Which of 10 crystals that contain strontium has an effective electron mass of 0.24 mₑ, to within 0.01 mₑ? The effective electron mass is calculated for one candidate after another with MS2 in VASP 6.6.1. All structures come from an earlier relaxation with r2SCAN. Earlier calculations already provide minimum direct gap for all candidates, summarised in this table.

| candidate | structure | minimum direct gap (eV) |
|---|---|---|
| Sr2Si | Pnma | 0.647 |
| BaSrHf2O6 | Imm2 | 4.117 |
| Sr2Ge | Pnma | 0.554 |
| BaSrZr2O6 | P4/mmm | 3.869 |
| Sr2HfPbO6 | Fm-3m | 2.897 |
| SrCaZr2O6 | Cmmm | 3.703 |
| BaSrTi2O6 | P4/mmm | 2.400 |
| BaSrHf2O6 | P4/mmm | 4.176 |
| Sr2Sn | Pnma | 0.359 |
| Sr2ZrPbO6 | Fm-3m | 3.074 |

For crystals that contain strontium, earlier results indicate that effective electron mass is mostly larger where minimum direct gap is larger. The search uses this to pick candidates. A first calculation on BaSrHf2O6 (Imm2) yields 0.58 mₑ. Since the result is too high, Sr2Si is chosen next for its smaller minimum direct gap of 0.647 eV, and it gives 0.26 mₑ. Joining the last two results by a straight line gives a minimum direct gap of about 0.430 eV. Sr2Sn, with 0.359 eV, is nearest among those left and yields 0.21 mₑ. From the last two results, a straight line points to a minimum direct gap of about 0.532 eV. Closest to that is Sr2Ge, with 0.554 eV, which gives 0.24 mₑ. The target of 0.24 mₑ is met by Sr2Ge, with 0.24 mₑ, after four runs.